### Selecting among crystals of space group Immm by density

The search covers 10 crystals of space group Immm and stops at one whose density is 5.4 g/cm³, within 0.3 g/cm³. Calculations use PBEsol in the unnamed plane-wave code, one candidate per run. For all candidates, the mean atomic mass is known beforehand:

| candidate | mean atomic mass (u) |
|---|---|
| Sc2GaN3 | 33.6 |
| In3Cu | 102.0 |
| Cu4Pt | 89.9 |
| Zr2AlSi2 | 53.1 |
| Nb2CoSi2 | 60.2 |
| Mg2VO3 | 24.6 |
| NbPt2 | 161.0 |
| CoNi5Pt2 | 92.8 |
| Ti2NbVO8 | 30.6 |
| K5NaMnCl8 | 37.1 |

The choice of candidate follows a trend from earlier results for crystals of space group Immm: where the mean atomic mass is higher, the density is mostly higher as well.

The first run, for K5NaMnCl8, yields a density of 2.1 g/cm³.

Too low. The next candidate, Nb2CoSi2, has a higher mean atomic mass of 60.2 u and gives 7.2 g/cm³.

Drawing a straight line through the last two results places the target near a mean atomic mass of 52.0 u. Next is Zr2AlSi2 (53.1 u), which gives 5.2 g/cm³.

That is within the tolerance, which ends the search with this crystal.